Which of 13 crystals of space group P-3m1 has a band gap of 1.921 eV, within 0.080 eV? The band gap is calculated with PBE in Quantum ESPRESSO 7.5, one candidate at a time.

For each candidate, the formation energy was obtained in earlier calculations. The values are collected here.

| candidate | formation energy (eV/atom) |
|---|---|
| Hg3Ru9BC2 | 0.36 |
| YAl2BiO6 | -2.56 |
| RbAu3O2 | -0.38 |
| Na2GaCoO4 | -1.50 |
| AlGa4In3O12 | -1.79 |
| Zr2TiO6 | -3.15 |
| LiZnSn2 | -0.08 |
| HgPb2Se3 | -0.16 |
| HfVAlC | -0.55 |
| Ti4W2CN | -0.60 |
| NaAu3Se2 | -0.30 |
| Ni3PdSi2 | -0.48 |
| Ge2PbTe3 | -0.17 |

For crystals of space group P-3m1, the formation energy and the band gap mostly move in opposite directions in earlier results, with a higher formation energy going with a smaller band gap. The choice below follows this. Starting with RbAu3O2, the result is 1.776 eV. The result is too low, so the search moves to a lower formation energy. For HfVAlC, with -0.55 eV/atom, the value is 0.000 eV. Moving to HfVAlC took the value away from the target. Since formation energy does not tell the whole story, the search continues. With the value below the target, Zr2TiO6 is chosen for its lower formation energy of -3.15 eV/atom. It yields 1.913 eV. The search among the candidates therefore ends with this crystal, whose result lies within the tolerance.